Using MACE 0.3.16 with MACE-MPA-0, we search for the biaxial strain in the (001) plane at which the volume per atom of Si7Sn (P-43m) equals 22.219 Å³ to within 0.020 Å³. Keep in mind that runs are possible at -1, -0.5, 0, +0.5 and +1 % and at no other settings.

At -1 %, the first calculation yields 21.995 Å³. We know that stretching a crystal usually gives it more volume. With the current value too low, this points to -0.5 % as the next setting, and the run there gives 22.108 Å³.

A straight line through the last two runs reaches the target at about -0.01 %. The nearest setting available is 0 %, which gives 22.219 Å³. The result is within the tolerance of the target value, so no further runs are needed. In total the search took three runs.